### Search over thickness of a film with (0001) faces for a set ionisation energy of K3P (P6_3/mmc)

Target: an ionisation energy of 2.320 eV for K3P (P6_3/mmc), within 0.004 eV. To get there, the thickness of a film with (0001) faces is changed and each run is calculated in VASP 6.6.1 with HSE06. Relaxation of the structures was done separately, with PBE, before the runs listed here. Calculations are limited to 5.1, 10.1, 15.2 and 20.3 Å.

Run 1, at 15.2 Å, yields 2.392 eV.

Too high so far, and one run does not show which way to go. A second run at 20.3 Å gives 2.408 eV.

Since the value moved away from the target, 10.1 Å on the opposite side is tried: 2.376 eV.

Right direction, too short a step. The next run at 5.1 Å gives 2.321 eV.

That is within the tolerance of the target, so the search stops here.